For Pt2Ru2Si3Ge (Pm), I want to know at which biaxial strain in the (001) plane the volume per atom equals 14.762 Å³ to within 0.050 Å³. I run VASP 6.6.1 with PBE at a series of settings to find out. Runs are possible only at -3, -1.5, 0, +1.5 and +3 %, so the answer has to come from these settings.

My first calculation was at +1.5 %. The result is 15.006 Å³.
The value so far was too high. Since stretching a crystal usually gives it more volume, I moved to -1.5 %, on the side this points to, and obtained 14.513 Å³.
A straight line through the last two runs reaches the target at about 0.0 %. The nearest available setting is 0 %, which gives 14.756 Å³.
With that, the target of 14.762 Å³ is met within the tolerance, after three runs in total.